Calculations with MACE-MPA-0, performed in MACE, are used to determine the pressure at which Ga4Sn3Pb (I-42m) attains a lattice parameter a of 7.875 Å, to within 0.004 Å. The set of settings at which calculations were possible is limited to 0, 0.5, 1 and 1.5 GPa.

At 0 GPa, the initial run yields 7.903 Å. Given that the present result is too high, and given that pressure usually shortens the lattice parameters, the appropriate next setting is 0.5 GPa. It gives 7.875 Å. With this result inside the tolerance, the search is complete after two runs.